### Setting the mean nearest-neighbour distance of In2SbAs (P-4m2) by varying the share of In replaced by Al

Using PBEsol in GPAW, we search for the share of In replaced by Al at which the mean nearest-neighbour distance of In2SbAs (P-4m2) equals 2.561 Å, give or take 0.006 Å. Since calculations could be done at 0, 25, 50, 75 and 100 % only, the question must be answered among these values.

We begin at 25 % and obtain 2.597 Å. This is too high, and a single run does not tell us which way to move, so a second run is made at 50 %. It gives 2.580 Å. Drawing a straight line through the last two results, we expect the target near 78 %. We therefore run at 75 %, the closest available setting, and obtain 2.549 Å. Neither 50 % nor 75 % gives a result within the tolerance, although 2.561 Å lies between their results and the two are adjacent settings. The best we can report is 75 %, with 2.549 Å. A linear estimate places the target near 65 %.

The complete sequence of runs is set out in the following table.

```
share replaced (%)  mean nearest-neighbour distance (Å)
25                                                2.597
50                                                2.580
75                                                2.549
```